Calculations with PBEsol in GPAW were made, one candidate at a time, to find which of 14 crystals that contain titanium reached a formation energy of -1.6685 eV/atom, within 0.1000 eV/atom.

Values of the mean nearest-neighbour distance for all candidates came from earlier calculations and are shown below.

```
candidate	structure	mean nearest-neighbour distance (Å)
ZrTi3Ni4Sn4	P-43m	2.552
TiAlCuAg	P4mm	2.641
Ti3SnO8	P-4	1.815
MgTiH3	Cmcm	1.874
HfTiNbN3	P3m1	2.168
Ti2MnAl2FePt2	P-4m2	2.596
BaTiS3	R3m	2.502
Ti2TaAl8W	Imm2	2.680
SrMgTi2O6	Fm-3m	2.087
ZrTi3Si4	Pmm2	2.607
TiVSiC	R3m	2.184
RbTiAgO3	C2/c	2.040
TiMo7	P4/mmm	2.705
HfTiN	Cmmm	2.122
```

Among crystals that contain titanium, earlier results had shown that a larger mean nearest-neighbour distance was mostly accompanied by a higher formation energy. I used this to choose the next candidate.

For the first candidate, SrMgTi2O6, the calculation gave a formation energy of -2.8999 eV/atom.

The value fell short of the target, and BaTiS3, whose mean nearest-neighbour distance of 2.502 Å was larger, was calculated next. It gave -1.7099 eV/atom.

This crystal therefore matched the target of -1.6685 eV/atom, and the search was complete after two runs.